## Finding the biaxial strain in the (0001) plane that gives SnS2 (CdI2 type) its wanted Poisson's ratio

For SnS2 (CdI2 type), we search for the biaxial strain in the (0001) plane that yields a Poisson's ratio of 0.228 within 0.001, running PBE+D3(BJ) calculations in Quantum ESPRESSO 7.5. We restrict the runs to -1, -0.5, 0, +0.5 and +1 %, and no intermediate settings are computed.

The search starts at 0 %, where the result is 0.234. This is too high, and a single run does not show which way to go, so a second run follows at +0.5 %. It gives 0.231. A linear estimate places the target at about +1.00 %. Taking the nearest available setting, +1 %, we obtain 0.228. This is within the tolerance of the target value, so the search ends.

The next table sets out each of these runs in the order in which they were performed.

| strain (%) | Poisson's ratio |
|---|---|
| 0 | 0.234 |
| 0.5 | 0.231 |
| 1 | 0.228 |